# Finding the biaxial strain in the (0001) plane that gives Ga3InTeSe3 (P3m1) the wanted minimum direct gap

This entry tracks the search for the biaxial strain in the (0001) plane that brings the minimum direct gap of Ga3InTeSe3 (P3m1) to 1.86 eV, within 0.03 eV, using PBE0@PBE calculations in GPAW. Before these calculations, all structures had been relaxed with PBE+D3(BJ). Runs exist for -2.4, -1.6, -0.8 and 0 % and for no other settings.

The first run, at 0 %, gives 1.66 eV. At the end of the range, the first run gave a value that is too low. That leaves settings on one side only. Next is -0.8 %, which gives 1.84 eV. That is within the tolerance, so the search stops here.